## Identifying, among crystals that contain silicon, a crystal with a given Grüneisen parameter

To find which of 12 crystals that contain silicon reaches a Grüneisen parameter of 0.47 to within 0.06, candidates were calculated in turn using PET-OMAD-S as implemented in UPET 0.3.1.

Values of the formation energy from earlier calculations are available for all candidates and are given in the table.

```
candidate      structure  formation energy (eV/atom)
ZnCu2SiSe4         I-42m                      -0.386
Si5C                P3m1                       0.237
HfPtSi              Pnma                      -1.168
Sr3Ga3SiGe2H3         R3                      -0.513
SiSn7              P-43m                       0.052
V3Si               Pm-3n                      -0.520
SiGe2           I4_1/amd                       0.010
Si5Ge               P3m1                       0.006
NaAlSi            P4/nmm                      -0.089
OsSi           CsCl type                      -0.407
TiRu4Si3           Im-3m                      -0.832
ScCu2Si2          I4/mmm                      -0.566
```

The choice was guided by earlier results for crystals that contain silicon, in which a higher formation energy usually accompanied a smaller Grüneisen parameter.

A calculation for Sr3Ga3SiGe2H3, the first candidate, yields 1.52. As the value is above the target, SiSn7 is chosen next for its higher formation energy of 0.052 eV/atom, and it gives 0.56. The result lies above the target, and the search moves to a higher formation energy. For Si5C (0.237 eV/atom) the calculation yields 0.49. Its result meets the target of 0.47 within the tolerance, which identifies it as the crystal sought.